For LiCl (rock salt), we look for the biaxial strain in the (110) plane at which the minimum direct gap equals 6.10 eV to within 0.02 eV. Each run uses PBEsol in FLEUR. Only the settings -2, -1, 0, +1 and +2 % can be computed, and the search is restricted to them.

Starting from +1 %, the calculation returns 6.23 eV.
The first value is too high, and one point gives no direction. The run at +2 % returns 6.10 eV.
This is within the tolerance, so the search stops here.